For ZrSe2 (Pca2_1), the share of Zr replaced by Hf was varied to bring the lattice parameter a to 6.686 Å, within 0.003 Å. Each run was a WC calculation in SIESTA. Calculations could be done only for the settings 0, 25, 50, 75 and 100 %, and no values between or beyond these were available.

The search began at 25 %, with a result of 6.677 Å.

The value was below the target. Since one run could not show the direction, a second run was made at 0 %, which gave 6.694 Å. The results for 0 % and 25 %, two neighbouring settings, bracketed 6.686 Å, but neither was close enough. The search therefore ended without a match. 0 % was the closest, giving 6.694 Å, and a straight line between the two points crossed the target near 12 %.